In this exercise we search among 13 crystals of space group Cm for one whose band gap is 5.9 eV within 0.1 eV. Each candidate is calculated in turn with HSE06+D3 in VASP 6.6.1. We start from what earlier calculations have already established, namely the volume per atom of each candidate, given in the table that follows.

| candidate | volume per atom (Å³) |
|---|---|
| Ga4Se3S | 24.365 |
| AlIn3Se4 | 28.803 |
| In2TeSe | 33.449 |
| Ga2SeS | 24.704 |
| BiSbS4 | 24.080 |
| In4Sb4SeS3 | 32.072 |
| BiSb3S8 | 24.196 |
| WMoS4 | 17.836 |
| AsPN2F4 | 14.731 |
| Bi4TeSe3S2 | 29.020 |
| Bi3SbS8 | 24.120 |
| Bi6Te3Se2S4 | 29.796 |
| AlGaTe5 | 32.939 |

Earlier results for crystals of space group Cm show that volume per atom and band gap mostly move in opposite directions, so that a larger volume per atom tends to go with a smaller value of band gap. We use this to guide the choice among the candidates.

The search opens with Bi3SbS8, whose band gap is 1.8 eV.

This is too low, so we turn to a crystal with a smaller volume per atom: AsPN2F4, whose volume per atom is 14.731 Å³. It gives 6.0 eV.

The result meets the condition, so this is the crystal sought, found after two runs.